The aim was to find the biaxial strain in the (0001) plane at which the volume per atom of C (R-3m) reached 9.203 Å³, within 0.050 Å³. This was determined by calculations with rev-vdW-DF2 in VASP. Only the settings -2.4, -1.2, 0, +1.2 and +2.4 % were open to calculation.

The first run, at 0 %, gave 8.927 Å³. It was known that stretching a crystal usually gives it more volume. As the value was too low, +1.2 % was chosen next, and it gave 9.172 Å³. The target of 9.203 Å³ was thereby met within the tolerance, and the search ended after two runs.